## Selecting among crystals that contain indium by volume per atom

Here the aim is to find, among 15 crystals that contain indium, one with a volume per atom of 23.614 Å³, within 0.600 Å³. The calculations use AM05 in SIESTA 5.4.2 and cover one candidate at a time.

The candidates and their known values of mean atomic mass are shown below.

```
candidate	structure	mean atomic mass (u)
Ga3In5Te8	C2	113
ScIn2Cu3O6	C2/m	47
InF3	ReO3 type	43
NaIn3	Cu3Au type	92
Al2In3BP6	Cm	50
InSn	CsCl type	117
InNi2Sb	Pmn2_1	88
AlIn3Pt2	Cmmm	127
InGaZnO4	R3m	45
In2Au3Sn	C2/m	157
Sc2GaInO6	R-3	37
Al2Ga5InSb2P6	Pm	59
ScAlGa3InN6	Cm	40
ZrInCN	P4/mmm	58
InCuO2	I-42d	53
```

The choice is guided by earlier results. For crystals that contain indium, those with a higher mean atomic mass mostly show a larger volume per atom. The first candidate is InGaZnO4. Its volume per atom comes out as 11.897 Å³. This falls short of the target. The next crystal, InSn, has a higher mean atomic mass of 117 u. Its result is 26.436 Å³. On a straight line through the last two points, the target lies at a mean atomic mass of about 103 u. Ga3In5Te8, with 113 u, is nearest among those left. Its result is 30.760 Å³. This is further from the target than before, although the rule of thumb said otherwise. The case of Ga3In5Te8 shows that the mean atomic mass is not all that counts. The search goes on. Since the value exceeds the target, Al2Ga5InSb2P6 follows, with a lower mean atomic mass of 59 u. It yields 23.304 Å³. That matches the target. No further crystal needs to be checked.